This search asks at which share of Si replaced by Sn the Poisson's ratio of Mg2Si (antifluorite) reaches 0.2298, within 0.0030. PBE calculations in GPAW answer it. A run is possible at 0, 25, 50 and 75 %, and at no setting in between or beyond.

At 75 %, the first calculation yields 0.2363. A value that is too high at the outermost setting leaves only one direction open. The search therefore tries 50 % next and obtains 0.2204. The search ends without a match. The target of 0.2298 lies between the results for the neighbouring settings 50 % and 75 %, yet both miss the tolerance. Of the two, 75 % comes closest with 0.2363. Linear interpolation puts the target at roughly 65 %.